# How the share of Se replaced by Te must be set to reach the wanted mean nearest-neighbour distance in Cd4SeS3 (P3m1)

Task: determine the share of Se replaced by Te for which the mean nearest-neighbour distance of Cd4SeS3 (P3m1) equals 2.5669 Å to within 0.0010 Å, using r2SCAN calculations in VASP 6.6.1. We may carry out runs at 0, 33.3, 66.7 and 100 % and at no intermediate or additional settings.

We start at 100 % and obtain 2.5798 Å.

The first run, at the outermost setting, gave a value that is too high. With that, the search can only move in one direction. Next comes 66.7 %, with a result of 2.5740 Å.

A straight line through the two latest results meets the target near 26 %, so the next run is at 33.3 %: 2.5675 Å.

The result agrees with the target of 2.5669 Å within the tolerance, so no further runs are needed.

The following table sets out each run in turn, in the order in which the calculations were made.

| share replaced (%) | mean nearest-neighbour distance (Å) |
|---|---|
| 100 | 2.5798 |
| 66.7 | 2.5740 |
| 33.3 | 2.5675 |